The aim here is to find the biaxial strain in the plane normal to [001] at which SnO2 (rutile) has a band gap of 0.60 eV, within 0.01 eV, using PBE calculations in the unnamed code. Only the settings 0, +0.6, +1.2, +1.8, +2.4 and +3 % are available for runs in this workflow.

At +0.6 %, the initial run yields 0.64 eV. This is too high, and one run does not show which way to go, so a second run is made at +1.2 %. It gives 0.60 eV. That is within the tolerance of the target value, and no further runs are needed.